The aim is the biaxial strain in the (001) plane giving Ba2SnPbO6 (P4/mmm) an in-plane stress of 2.01 GPa, within 0.30 GPa, found by PBEsol calculations in GPAW. The computed data cover only the settings -1, -0.5, +0.5 and +1 %.

The first run, at -1 %, gives -3.05 GPa. It is known that more stretching needs more tensile stress. As the value obtained so far is too low, -0.5 % is chosen next and yields -1.49 GPa. By a straight line through the two latest runs, the target lies at about +0.62 %, so +0.5 % is next, giving 1.41 GPa. A further step, to +1 %, yields 2.74 GPa. The target of 2.01 GPa falls between the results of the neighbouring settings +0.5 % and +1 %, and the search ends without a setting that meets it. Linear interpolation suggests about +0.73 %. Of the two, +0.5 % is closer, with 1.41 GPa.